The volume per atom should be 17.282 Å³, within 0.200 Å³. Candidates: 10 crystals of space group P4/mmm, calculated in turn with PBEsol in Quantum ESPRESSO. Already available for all candidates is the mean atomic mass:

| candidate | mean atomic mass (u) |
|---|---|
| La6AlSb | 122.78 |
| Ti2SiPbO6 | 42.70 |
| CaHf2PbO6 | 70.03 |
| Mg2ZrTiO6 | 28.37 |
| RbLiTa2O6 | 55.03 |
| LiCdPt6 | 161.23 |
| InAgRe2 | 148.78 |
| TiTaN2 | 64.21 |
| Al2Pt | 83.01 |
| Zn2Cd2SO3 | 54.45 |

Earlier results for crystals of space group P4/mmm show that those with a higher mean atomic mass mostly have a larger volume per atom. This guides the choice of the next candidate.

The search starts at Zn2Cd2SO3, which gives a volume per atom of 13.211 Å³. Too low, so a crystal with a higher mean atomic mass is next: CaHf2PbO6 (mean atomic mass 70.03 u). It gives 13.604 Å³. Too low. La6AlSb, whose mean atomic mass is 122.78 u, is higher in mean atomic mass and gives 29.356 Å³. Linear estimate: target near mean atomic mass 82.35 u. Al2Pt, at 83.01 u, is closest among those left and gives 17.346 Å³. The result is close enough to 17.282 Å³, and the search ends with this crystal.